I look for the biaxial strain in the (100) plane that gives BaTiO3 (P4mm) an in-plane stress of -1.54 GPa, within 0.30 GPa. Method: PBE, run in SIESTA. Runs are possible at -1.5, -0.75, +0.75 and +1.5 % only.

First run, at -1.5 %: -3.50 GPa. Current result: too low. Because more stretching needs more tensile stress, the next setting is +0.75 %. It gives 1.45 GPa. A straight line through the last two runs reaches the target at about -0.61 %. The nearest setting available is -0.75 %, which gives -1.65 GPa. This result is within the tolerance, so no further runs are needed.